I am looking for the biaxial strain in the (010) plane at which the band gap of Ge2N2O (Cmc2_1) comes to 2.756 eV (within 0.020 eV), using PBE in VASP 6.6.1. Runs are possible only at -3, -2, -1 and 0 %, so the answer has to come from these settings.

My first calculation was at 0 %. The result is 2.449 eV. First run: extreme setting, value too low. Remaining settings lie on one side. Run at -1 % gives 2.568 eV. Drawing a straight line through the last two results, I estimate the target at roughly -2.6 %. I ran the closest available setting, -3 %, and got 2.755 eV. This is within the tolerance, so I stopped the search after three runs.